## Which of the crystals that contain antimony has the wanted density of states near the Fermi level

Goal: a density of states near the Fermi level of 0.566 states/eV per atom, within 0.020 states/eV per atom, among 11 crystals that contain antimony. The density of states near the Fermi level comes from PBEsol calculations in Quantum ESPRESSO, one candidate at a time. For each candidate, the table below lists the mean nearest-neighbour distance from earlier calculations.

```
candidate    structure  mean nearest-neighbour distance (Å)
Cu3SbS4          I-42m                               2.2828
Mn2CoSb          F-43m                               2.5554
NiSb         rock salt                               2.5931
Al2Ga3Sb3N2       Imm2                               2.1604
KPbSb           P4/nmm                               3.2940
ScNi2Sb        Heusler                               2.6722
InBSbAs            R3m                               2.2910
Al2GaSb2N           Cm                               2.1738
ZrNi2Sb        Heusler                               2.7006
Bi3Sb2Te5         R-3m                               3.1574
InB4Sb5             Cm                               2.3210
```

Among crystals that contain antimony, the mean nearest-neighbour distance and the density of states near the Fermi level have mostly risen together in earlier results: where the mean nearest-neighbour distance is larger, the density of states near the Fermi level is usually higher. The search uses this as a guide.

Starting with ZrNi2Sb, the density of states near the Fermi level is 0.371 states/eV per atom. That is too low, so the next candidate should have a larger mean nearest-neighbour distance: Bi3Sb2Te5, with 3.1574 Å. It gives 0.560 states/eV per atom. That matches the target of 0.566 states/eV per atom, and the search stops after two runs.